# Tuning the transverse strain of NbW3S8 (P-6m2) by strain along [0001] under uniaxial stress

Target: a transverse strain of 0.156 % for NbW3S8 (P-6m2), within 0.010 %. The setting varied is strain along [0001] under uniaxial stress, and the transverse strain is calculated with GFN1-xTB using tblite 0.8.0. Only the following settings can be checked: -2, -1, +1 and +2 %.

Starting at +2 % yields −0.108 %. Current result: too low. It is known that a crystal that is stretched in one direction usually shrinks across it. That points to +1 %, which gives −0.059 %. Right direction, but short of the target. Going on to −1 % gives 0.074 %. On a linear estimate the target lies at about −2.2 %. Running at the nearest available setting, −2 %, yields 0.161 %. Since this is within tolerance, the search ends after four runs.